# Locating the biaxial strain in the (001) plane that yields a desired volume per atom for LuAl8Cu4 (I4/mmm)

We determine the biaxial strain in the (001) plane at which LuAl8Cu4 (I4/mmm) attains a volume per atom of 15.34 Å³ to within 0.02 Å³, using PBE in VASP 6.6.1. Only the settings -0.5, 0, +0.5 and +1 % are admissible for the calculations.

We start at 0 % and obtain 15.23 Å³. The value obtained so far is too low. It is known that stretching a crystal usually gives it more volume, so the search moves to +0.5 % and obtains 15.35 Å³.

This value falls inside the tolerance, which concludes the search. An interpolation between runs gives about +0.458 % for exactly 15.34 Å³.